The mean nearest-neighbour distance of BaTiO3 (R3m) is to reach 2.0483 Å, within 0.0006 Å, by choice of the biaxial strain in the (0001) plane. Runs use PET-MAD-S 1.6+D3(BJ) in UPET 0.3.1. No settings other than 0, +1, +2 and +3 % are available for runs.

At 0 % the result is 2.0525 Å. Run one, at the limit of the range, gave too high a value, which leaves the settings on one side. Of these, +2 % is next and yields 2.0466 Å. By a straight line through the last two runs, the target lies near +1.4 %. At +1 %, the nearest available setting, the result is 2.0495 Å. Between the neighbouring settings +1 % and +2 % the result passes 2.0483 Å without either coming within the tolerance. The nearest result is 2.0495 Å, for +1 %. A straight line between the two gives the target at about +1.4 %.